The aim is the pressure giving WMoSe2S2 (R3m) a band gap of 0.546 eV, within 0.010 eV, found by PBE+D3(BJ) calculations in VASP. Results are available solely for 0, 1, 2 and 3 GPa.

A first calculation at 0 GPa yields 0.615 eV.
Since the result at the extreme setting was already too high, the search continues on the one remaining side with 1 GPa, which gives 0.543 eV.
The target of 0.546 eV is thus met within the tolerance.
Interpolation between the runs places the exact value of 0.546 eV at about 0.96 GPa.